Among 15 crystals that contain oxygen, a crystal with a maximum zone-centre phonon frequency without LO shift of 784.78 cm⁻¹ is sought, within a tolerance of 20.00 cm⁻¹. Each candidate is calculated in turn, with MACE-MPA-0 in MACE. For each candidate, the mean nearest-neighbour distance is available from earlier work and is summarised here.

```
candidate	mean nearest-neighbour distance (Å)
Nd2TiZnO6 (P4/mmm)	2.0838
Zn2AgBO4 (I-42m)	1.7383
InAg7O4 (P2/m)	2.1090
BaSc2Si2O8 (P-3c1)	1.7783
TaNbV2O8 (C2/m)	2.0025
Zr2GeSnO8 (Amm2)	1.9833
Sr3VMoO7 (I4mm)	2.1193
Ga4CdSnO8 (F-43m)	2.0747
HgSO4 (F-43m)	1.6028
Ba3ZrRu2O9 (P4/mmm)	2.2069
TaSnPb2O6 (Fm-3m)	2.2063
SrAg2O2 (I4_1/amd)	2.1815
Ca2TaFeO6 (P4/mmm)	2.0996
SrHfSi3O9 (P-6c2)	1.7422
BaZr2PbO6 (Cmcm)	2.2382
```

In earlier work on crystals that contain oxygen, crystals with a larger mean nearest-neighbour distance have mostly shown a lower maximum zone-centre phonon frequency without LO shift. The next candidate is chosen with this in mind. Starting with HgSO4, the result was 1043.69 cm⁻¹. The result exceeds the target. The next candidate is therefore BaSc2Si2O8, whose mean nearest-neighbour distance is larger at 1.7783 Å. Its result was 1063.06 cm⁻¹. The rule of thumb did not hold for BaSc2Si2O8, whose result lies further from the target. The mean nearest-neighbour distance alone is not decisive, so the search proceeds. As the value is too high, the search moved to a larger mean nearest-neighbour distance, choosing Ga4CdSnO8 (2.0747 Å). The calculation gave 604.41 cm⁻¹. A linear estimate from the last two results placed the target at a mean nearest-neighbour distance of about 1.9581 Å. The nearest candidate left was Zr2GeSnO8 (1.9833 Å), which gave 777.45 cm⁻¹. This identifies the crystal in question, and no further candidates were examined.